Matching a chosen formation energy within crystals of four elements

The search covers 10 crystals of four elements, looking for a formation energy of -1.2663 eV/atom give or take 0.0800 eV/atom. Each candidate is calculated in turn, with WC in Quantum ESPRESSO 7.5. The candidates, with their known mean atomic mass:

| candidate | structure | mean atomic mass (u) |
|---|---|---|
| K2BaGeO4 | I-4 | 44.0 |
| AlGa2SbAs2 | P3m1 | 73.0 |
| Zr2Ta2CN | P3m1 | 95.1 |
| TaWSiC | P3m1 | 101.2 |
| Ba6AsPN2 | Fm-3m | 95.8 |
| La2ScAlO6 | R-3 | 44.6 |
| NaAgBrF | R3m | 57.4 |
| Cs2KAgF6 | Fm-3m | 52.7 |
| TaNbMo2C2 | P3m1 | 81.6 |
| Sc2AlInN4 | Cmmm | 36.0 |

For crystals of four elements, earlier results link a higher mean atomic mass with a higher formation energy in most cases. That trend steers the choice of candidate.

The search starts with Cs2KAgF6, whose formation energy comes out at -2.1337 eV/atom. That is too low, so next comes a crystal with a higher mean atomic mass: AlGa2SbAs2, at 73.0 u. It gives -0.2252 eV/atom. Joining the last two points with a straight line gives a mean atomic mass near 61.9 u. NaAgBrF, with 57.4 u, is nearest among the rest and gives -1.3352 eV/atom. Having found the crystal that meets the target, the search stops after three runs.